## Searching among crystals that contain carbon for a chosen minimum direct gap

Which of 12 crystals that contain carbon reaches a minimum direct gap of 4.946 eV, within 0.200 eV? We compute candidates one by one using SCAN in VASP 6.6.1. The structures come from an earlier relaxation with PBE, a different method from the one used here.

For guidance we list the known mean atomic mass of each candidate:

| candidate | structure | mean atomic mass (u) |
|---|---|---|
| CaCO3 | Pnma | 20 |
| SiCO4 | P2_1 | 17 |
| Si7SnC8 | Pm | 26 |
| SnC2O6 | C222 | 27 |
| ZrSiC2 | P6_3mc | 36 |
| SiC | P-6m2 | 20 |
| Si2CN4 | Aea2 | 18 |
| KAuC2N2 | R-3 | 48 |
| Hf2Si3C5 | R3m | 50 |
| ScZnInC2 | P-4m2 | 50 |
| HfSiC2 | R3m | 58 |
| Si4GeC5 | P3m1 | 25 |

Among crystals that contain carbon, a higher mean atomic mass mostly goes with a smaller minimum direct gap, according to earlier results. The search uses this to pick candidates.

First candidate: KAuC2N2. Its minimum direct gap comes out at 3.109 eV. We need a higher value and turn to ZrSiC2, with a lower mean atomic mass of 36 u. It returns 0.993 eV. The result for ZrSiC2 moves away from the target, against the rule of thumb. So the mean atomic mass is not all that counts, and we continue. We need a higher value and turn to SiCO4, with a lower mean atomic mass of 17 u. It returns 6.504 eV. That is too high, so we move to a crystal with a higher mean atomic mass: SnC2O6, at 27 u. It gives 2.621 eV. The result lies below the target. Next is Si2CN4, whose mean atomic mass is lower (18 u), and it yields 4.940 eV. The result meets the target of 4.946 eV, so this crystal is the answer.